Mn2Co3Pd (P3m1): the shear strain between [0001] and [11-20] at which a target mean nearest-neighbour distance is reached

This page records a search for the shear strain between [0001] and [11-20] that gives Mn2Co3Pd (P3m1) a mean nearest-neighbour distance of 2.401 Å, within 0.002 Å. All runs were made with PBEsol in VASP. No settings other than 0, +2.25, +4.5 and +6.75 % are accessible for the runs.

The first run is made at 0 %, and 2.430 Å is obtained. Too high a value was returned by the first run, made at an extreme setting. This left settings on a single side, of which +2.25 % was taken next. It gave 2.415 Å. About +4.4 % is obtained as a linear estimate from the last two runs. +4.5 % is the nearest setting available, and 2.400 Å is found there. Since the tolerance is satisfied, the search stops at this point, after three runs.